The question is which pressure brings the minimum direct gap of H5C9SClO (P-1) to 2.92 eV, within 0.02 eV. Calculations with evGW0@PBEsol in VASP 6.6.1 answer it. The calculations use structures relaxed earlier with HSE06+D3. Runs are available only at 0, 0.5, 1 and 2 GPa.

Starting at 0.5 GPa, the calculation gives 3.01 eV. Above target, direction not yet known. A second run at 0 GPa yields 3.12 eV.

The last two runs, joined by a straight line, put the target near 0.91 GPa. The run at 1 GPa, the closest setting available, gives 2.93 eV. The target was 2.92 eV. This result is within tolerance, and the search stops here.